Among 13 crystals of space group R-3c, I want one whose minimum direct gap is 6.47 eV, within 0.20 eV. I run PBE0@PBE in GPAW, one candidate after another. The structures were relaxed beforehand with PBE. The mean atomic mass of each candidate is already known:

| candidate | mean atomic mass (u) |
|---|---|
| In2S3 | 65.16 |
| AlF3 | 20.99 |
| HfPb4O6 | 100.30 |
| Sr4HfO6 | 56.81 |
| WO3 | 57.96 |
| Sr3LiTaO6 | 49.70 |
| CaCO3 | 20.02 |
| NaSr3BiO6 | 53.71 |
| YAlO3 | 32.78 |
| LiNbO3 | 29.57 |
| LaAlO3 | 42.78 |
| AlH3 | 7.50 |
| Ca4HfO6 | 39.53 |

Among crystals of space group R-3c, a higher mean atomic mass has mostly gone with a smaller minimum direct gap in earlier results. This guides my choice. I begin with WO3 and get a minimum direct gap of 2.73 eV. That is below the target. Next is AlF3, with a lower mean atomic mass of 20.99 u. Result: 10.70 eV. A straight line through the last two results puts the target at a mean atomic mass of about 40.61 u. Of those left, Ca4HfO6 comes nearest, at 39.53 u. It gives 6.40 eV. This crystal fits, which ends the search.